Among 10 crystals that contain zinc, which one has a minimum direct gap of 5.18 eV, within 0.07 eV? I find out with PBE0@PBE calculations in GPAW, one crystal at a time. All calculations start from structures relaxed with another method, PBE. The mean atomic mass is known for all candidates. The table below shows it.

\begin{tabular}{lr}
\hline
candidate & mean atomic mass (u) \\
\hline
Zn3BeTe4 (Cm) & 89.4 \\
Zn3TeSeS (P3m1) & 72.5 \\
ZnIn2Se4 (I-4) & 87.3 \\
ZnS (P6\_3mc) & 48.7 \\
Zn4SeS3 (P3m1) & 54.6 \\
MgZn3Se2S2 (P3m1) & 55.3 \\
MgZnSe2 (P6\_3mc) & 61.9 \\
Zn3SiO5 (P4/nmm) & 33.8 \\
Li3Zn2SbO6 (C2/m) & 30.8 \\
MgZn2SnO4 (P-42m) & 42.2 \\
\hline
\end{tabular}

I choose the candidates using a trend from earlier results: among crystals that contain zinc, the minimum direct gap is mostly smaller where the mean atomic mass is higher.

I start with ZnIn2Se4. The calculation gives 2.38 eV. This is too low, so I take a crystal with a lower mean atomic mass next: Li3Zn2SbO6, whose mean atomic mass is 30.8 u. It gives 5.16 eV. This is the crystal I was looking for, so the search ends after two runs.